Calculations with PBE in VASP are used to locate the biaxial strain in the (001) plane at which the volume per atom of Cd2SeSO8 (Pm) reaches 13.930 Å³ to within 0.020 Å³. Runs are limited to -1, 0, +1 and +2 %, and no intermediate settings are available.

A first calculation is made at 0 % and gives 13.777 Å³. So far the value is too low. It is known that stretching a crystal usually gives it more volume. The search therefore moves to +2 %, which gives 14.072 Å³. A straight line through the last two runs reaches the target at about +1.0 %. The nearest available setting is +1 %, which gives 13.921 Å³. The result is within the tolerance of the target value, so no further runs are needed.